The lattice parameter a of SiS2 (Ibam) is to be brought to 5.528 Å (tolerance 0.020 Å) by varying the share of S replaced by Te. Each run uses rVV10 in the unnamed code. Available settings for the runs: 0, 25, 50, 75 and 100 %. No other values can be run.

Starting at 0 %, the result is 5.487 Å. The starting setting was the end of the available range, and its value was too low. The search can move in one direction only. Next: 25 %, giving 5.538 Å.

That meets the target 5.528 Å within tolerance. Search stopped after two runs. By interpolation between the runs, the exact value 5.528 Å corresponds to about 20.1 %.